**Selecting from films that contain phosphorus by electron affinity**

Among 12 films that contain phosphorus, which has an electron affinity of 4.191 eV, within 0.060 eV? To find out, we calculated the electron affinity of one candidate at a time with r2SCAN+D3(BJ) in GPAW 26.7.0. All structures were taken from an earlier relaxation with PBEsol. The table below gives the band gap for each candidate, as obtained in earlier calculations.

| candidate | crystal structure | film | band gap (eV) |
|---|---|---|---|
| Al2Ga2In2As3P3(100) | – | 8 Å, P at the surface | 1.36 |
| Al3AsP2(11-20) | P3m1 | 9.8 Å | 1.19 |
| Al2GaAs2P(11-20) | P3m1 | 4.0 Å | 2.21 |
| GaInP2(100) | Pmn2_1 | 10.0 Å | 1.35 |
| AlInP2(11-20) | R3m | 8.0 Å | 1.73 |
| BP(110) | zinc blende | 20.8 Å | 0.59 |
| Ga3As2P(10-10) | P6_3mc | 3.4 Å | 2.20 |
| GaP(10-10) | wurtzite | 6.6 Å | 1.75 |
| BeSiP2(11-20) | R3m | 9.0 Å | 0.24 |
| GaIn2AsP2(100) | Imm2 | 8.2 Å | 1.44 |
| Ga5As3P2(100) | Imm2 | 7.9 Å | 1.36 |
| GaIn2P3(100) | I-4m2 | 4.0 Å | 1.81 |

Earlier results for films that contain phosphorus show that those with a larger band gap mostly have a smaller electron affinity. We use this to guide the choice of candidates. The search begins with Ga5As3P2(100). Its electron affinity is 4.025 eV. Too low a value calls for a smaller band gap. The next candidate is Al3AsP2(11-20), at 1.19 eV, and it gives 4.641 eV. From the last two results, a straight line suggests a band gap of about 1.31 eV. The nearest candidate still available is GaInP2(100), with 1.35 eV, and its result is 4.154 eV. With this result, the crystal is identified after three runs.